Matching a target formation energy within crystals of space group P-31m that contain nitrogen

We screened 9 crystals of space group P-31m that contain nitrogen for a formation energy of −0.654 eV/atom, within 0.010 eV/atom, by calculating one candidate at a time with PBE in VASP 6.6.1. The following table lists the candidates together with their volume per atom, taken from earlier calculations.

```
candidate,volume per atom (Å³)
Hf4CS2N,14.653
TiCr2Mo3N6,9.444
Ta5MoN6,10.782
ZrW5N6,10.536
Ta5WN6,10.793
Ta5CrN6,10.530
Ta6CN2,13.638
HfTa5N6,11.095
Ti2CrMo3N6,9.630
```

The selection relied on a trend observed earlier for crystals of space group P-31m that contain nitrogen: where the volume per atom was larger, the formation energy was mostly lower.

The first candidate was Hf4CS2N, with a calculated formation energy of −1.458 eV/atom. As the result was too low, Ti2CrMo3N6 followed, with a smaller volume per atom of 9.630 Å³. It gave −0.835 eV/atom. This result was too low, so a crystal with a smaller volume per atom was taken next: TiCr2Mo3N6, with 9.444 Å³, gave −0.649 eV/atom. The search among crystals ended here, as this candidate matched the target within the tolerance.